The task is set for InCuSe2 (I-42d). At which share of Se replaced by S does its lattice parameter c come to 11.540 Å, within 0.030 Å? Calculations with PBE0-1/3 in the unnamed plane-wave code are used to answer this. Available settings: 0, 25, 50, 75 and 100 %. No other settings can be run.

The search is started at 0 %. The result is 11.679 Å. Too high a value was returned by the first run. That run had been made at an extreme setting. For this reason the remaining candidates all lie on one side, and 50 % is taken next. The result is 11.405 Å. A straight line through the last two results points to about 25 %. The closest available setting, 25 %, gives 11.543 Å. The tolerance is met, so no further runs are needed.

The table below lists each run from the text above. The order is that in which the runs were made.

```
share replaced (%)   c (Å)
0                   11.679
50                  11.405
25                  11.543
```